At which biaxial strain in the (001) plane does the strain normal to the plane of Cu2AuSn3 (Cm) attain 1.61 %, within a tolerance of 0.20 %? This question is addressed by r2SCAN calculations in the unnamed plane-wave code. Runs could be performed exclusively at -1.5, -0.75, +0.75 and +1.5 %, and no intermediate settings were considered.

At +1.5 %, the first result is -1.44 %. The current value is too low. As a crystal that is stretched in a plane usually gets thinner across it, the appropriate next setting is +0.75 %, for which the calculation returned -0.74 %. From a linear estimate through the last two points, the target is expected near -1.77 %. We therefore run at -1.5 %, the closest available setting, and obtain 1.64 %. With 1.64 % at -1.5 %, the target of 1.61 % is reached after three runs.